# Matching a wanted band gap among crystals of space group Pm

The goal is a crystal with a band gap of 2.156 eV, within 0.100 eV, from a pool of 12 crystals of space group Pm. Calculations with PBE, run in CP2K 2026.2, check the candidates one by one. These calculations start from structures that had already been relaxed with PBEsol. What is known in advance is the mean atomic mass of each candidate, given in the following table.

\begin{tabular}{lr}
\hline
candidate & mean atomic mass (u) \\
\hline
Hf3SiGe2N8 & 58.63 \\
TiSi4GeN8 & 24.64 \\
BaCaHf2O6 & 63.04 \\
ZrHfSi2 & 81.47 \\
Si2GeSnO8 & 31.29 \\
Ti2TaNbO8 & 41.47 \\
ZrHfTiVO8 & 41.38 \\
MnRhB2P2 & 40.24 \\
HfSiGe2O8 & 39.99 \\
Pd4Ir4Si5Ge3 & 97.05 \\
Sc2Al3Ga3N8 & 30.76 \\
AlAgSe2 & 73.20 \\
\hline
\end{tabular}

Among crystals of space group Pm, a higher mean atomic mass has mostly gone with a smaller band gap in earlier results, and the search uses this to pick candidates.

1. First up is Hf3SiGe2N8, which gives 1.970 eV.
2. The value falls short, which calls for a lower mean atomic mass. Next comes Ti2TaNbO8, with 41.47 u, and it yields 0.000 eV.
3. Here the rule of thumb fails: Ti2TaNbO8 takes the result away from the target. Clearly the mean atomic mass is not the whole story, and the search goes on. Since the result is too low, the search turns to Sc2Al3Ga3N8, whose mean atomic mass is lower at 30.76 u. Its result is 2.862 eV.
4. If the last two results are joined by a straight line, the target falls at a mean atomic mass of roughly 33.40 u. Of the remaining crystals, Si2GeSnO8 (31.29 u) is nearest, and it yields 2.168 eV.

This is the crystal the search was looking for, found after four runs.